## Finding a crystal with a chosen electron affinity among films that contain antimony

Using PBEsol in VASP 6.6.1, we work through 14 films that contain antimony, one at a time, in search of an electron affinity of 4.494 eV within 0.050 eV. The table below collects the mean nearest-neighbour distance of every candidate from earlier calculations.

| candidate | crystal structure | film | mean nearest-neighbour distance (Å) |
|---|---|---|---|
| Al5SbAs4(100) | I-4m2 | 8.2 Å | 2.4635 |
| CaCd2Sb2(0001) | – | 8 Å, Cd at the surface | 2.8453 |
| Al3Ga2Sb2As3(11-20) | R3m | 6.2 Å | 2.5142 |
| Bi3SbTe3S3(010) | Cm | 4.2 Å | 2.6018 |
| SrCd2Sb2(11-20) | P-3m1 | 7.1 Å | 2.9225 |
| ZnSiSbAs(11-20) | R3m | 4.1 Å | 2.3685 |
| AlIn2Sb2P(11-20) | P3m1 | 4.4 Å | 2.5595 |
| B5SbAs4(11-20) | R3m | 6.9 Å | 2.0473 |
| Li3Sb(110) | Fm-3m | 11.5 Å | 2.7171 |
| GaIn4Sb5(100) | Imm2 | 9.1 Å | 2.7482 |
| GeSnSb2Te5(010) | Cm | 12.2 Å | 2.8294 |
| Al2B2SbAs3(010) | Cm | 7.4 Å | 2.1878 |
| AlGa2Sb2As(11-20) | P3m1 | 6.4 Å | 2.5535 |
| Al2Ga2SbAsP2(010) | Cm | 10.0 Å | 2.3941 |

For films that contain antimony, earlier results link a larger mean nearest-neighbour distance to a mostly smaller electron affinity, and the search relies on this link.

We calculate CaCd2Sb2(0001) first and obtain 3.495 eV. To bring the result up, we take a crystal with a smaller mean nearest-neighbour distance, namely Al2Ga2SbAsP2(010) at 2.3941 Å. Its result is 4.500 eV. This crystal is the one the search looks for, so it ends here.